Finding the share of Se replaced by Te that gives ZnHgSeS (P3m1) the wanted lattice parameter a

My target is a lattice parameter a of 4.1578 Å for ZnHgSeS (P3m1), with a tolerance of 0.0080 Å. I vary the share of Se replaced by Te and calculate each setting with PBE in VASP. Runs are possible only at 0, 25, 50, 75 and 100 %, so the answer has to come from these settings.

My first calculation was at 0 %. The result is 4.1401 Å.

First run: extreme setting, value too low. Remaining settings lie on one side. Run at 50 % gives 4.2242 Å.

Between 0 % and 50 % the value must pass the target, so I calculated at 25 % next and got 4.1824 Å.

The results for 0 % and 25 %, two neighbouring settings, bracket the target of 4.1578 Å, but both are outside the tolerance, so the search ends without a match. My closest result is 4.1401 Å, for 0 %. A straight line between the two results meets the target at about 10 %.

The following table gathers the runs discussed above, listed in the sequence in which I performed them.

```json
[
  {"share replaced (%)": 0, "a (Å)": 4.1401},
  {"share replaced (%)": 50, "a (Å)": 4.2242},
  {"share replaced (%)": 25, "a (Å)": 4.1824}
]
```